The objective is a density of 4.51 g/cm³ for SiGeSn (Imm2), to within 0.01 g/cm³, by adjusting the strain along [100] under uniaxial stress. Each run is an LAK calculation in VASP 6.6.1. Calculations are available only at the following settings: 0, +1, +2 and +3 %.

A first calculation at 0 % yields 4.53 g/cm³. At this stage the result is too high. It is known that stretching a crystal usually lowers its density. The search therefore moves to +2 %, where the value is 4.48 g/cm³.

A straight line through the last two runs reaches the target at about +0.8 %. The nearest available setting is +1 %, which gives 4.51 g/cm³. This meets the tolerance, and the search is complete after three runs.